We looked for the share of Zr replaced by Sc that brings the mean nearest-neighbour distance of ZrN (rock salt) to 2.2740 Å (tolerance 0.0020 Å), calculating with PET-OMat-S in UPET 0.3.1. The settings open to us are limited to 0, 33.3, 66.7 and 100 %.

The run at 0 % comes out at 2.2976 Å.
Starting from an extreme setting gave a value above the target. That leaves only the settings on one side, and 66.7 % comes next, at 2.2664 Å.
Between 0 % and 66.7 % the target must be crossed, so 33.3 % comes next. It gives 2.2740 Å.
That meets the tolerance, and the search finishes after three runs.